### Which of the crystals that contain silicon reaches a given band gap

Among 8 crystals that contain silicon, we look for one with a band gap of 2.3 eV within 0.1 eV, calculating the band gap with PBE0@PBE in GPAW for one candidate at a time. For the structures, we rely on a prior relaxation with PBEsol.

We start from the known mean atomic mass of the candidates, listed below.

| candidate | mean atomic mass (u) |
|---|---|
| ZrSi2GeO8 (I-4m2) | 29 |
| ZnSiAs2 (I-42d) | 61 |
| LiSiBS4 (I-4) | 25 |
| In4Si2GeSnO14 (Cm) | 42 |
| Si3Ge3N8 (R3) | 30 |
| Si3GeO8 (P2/m) | 24 |
| In2SiSnO7 (Cm) | 44 |
| Li8SiO6 (P6_3cm) | 12 |

Earlier results establish a rule that holds for crystals that contain silicon: as the mean atomic mass rises, the band gap mostly falls. This rule steers the search. The first candidate is Si3GeO8, and its band gap comes out as 6.7 eV. Since the result is too high, the next candidate has a higher mean atomic mass. We choose ZnSiAs2 (61 u) and obtain 2.4 eV. The value lies within the tolerance, so this is the crystal in question and no further candidates need checking.